Search over thickness of a film with (10-11) faces for a target mean nearest-neighbour distance of Ti (P6/mmm)

The question addressed was at what thickness of a film with (10-11) faces the mean nearest-neighbour distance of Ti (P6/mmm) would be 2.6766 Å, with a tolerance of 0.0009 Å. It was answered by a series of r2SCAN calculations in the unnamed code. No settings other than 6.8, 11.4, 15.9 and 20.5 Å could be used for the runs.

At 6.8 Å, the initial calculation yielded 2.6587 Å. Because the opening run sat at an extreme of the range and its result fell short of the target, the search continued from the one side left open. Setting 11.4 Å was tried next and yielded 2.6589 Å. Since the last step had not gone far enough, the next run was made beyond it, at 20.5 Å, yielding 2.6766 Å. This value satisfied the tolerance set for the target, and the search finished after three runs in total.